Worked exercise: from a list of 9 silicon vacancies, identify one with a defect formation energy of 2.729 eV, give or take 0.300 eV. The calculations use SevenNet-0 in SevenNet and are done one by one.

For each candidate the outward shift of the neighbours has been calculated before, and the values are listed in the table.

| candidate | crystal structure | defect | mean outward shift of neighbours (Å) |
|---|---|---|---|
| HfSi | Pnma | Si vacancy, cell of 31 atoms | 0.0 |
| SiC | P6_3mc | Si vacancy (site 2 of 2), +4.5% biaxial strain in the (0001) plane, cell of 31 atoms | 0.2 |
| Si5Ge7 | C2 | Si vacancy (next to 4 Ge), cell of 35 atoms | -0.3 |
| Mn3Si | Fm-3m | Si vacancy, cell of 31 atoms | 0.0 |
| Si4SnC5 | P3m1 | Si vacancy (site 1 of 4), cell of 29 atoms | 0.2 |
| Si3GeO8 | Cmmm | Si vacancy (site 2 of 2), cell of 23 atoms | 0.1 |
| Y3Si2F | P-4m2 | Si vacancy, cell of 23 atoms | -0.1 |
| RuSi | P2_13 | Si vacancy, cell of 31 atoms | 0.0 |
| Si11Ge | P3m1 | Si vacancy (site 1 of 11), cell of 47 atoms | 0.5 |

We are guided by earlier results for silicon vacancies: within this group, a larger outward shift of the neighbours mostly goes with a higher defect formation energy. The first candidate is the Si vacancy in Y3Si2F, whose defect formation energy comes out at 0.715 eV. To bring the value up, we move to the Si vacancy in Mn3Si, whose outward shift of the neighbours of 0.0 Å is larger. Its result is 2.791 eV. With this result we have found the crystal sought, and the search ends.